# Tuning the density of Ga5InAs3P3 (Cm) by biaxial strain in the (001) plane

For Ga5InAs3P3 (Cm), the question is which biaxial strain in the (001) plane gives a density of 4.700 g/cm³, with a tolerance of 0.006 g/cm³. The runs use GFN1-xTB in tblite 0.8.0. Calculations are available only at -2.25, -1.5, -0.75 and 0 %.

Starting at 0 %, the result is 4.616 g/cm³. So far the value is too low. It is known that stretching a crystal usually lowers its density, and this points to −1.5 % as the next setting. The calculation there gives 4.698 g/cm³. The search ends at −1.5 %, where the value of 4.698 g/cm³ meets the target, after two runs.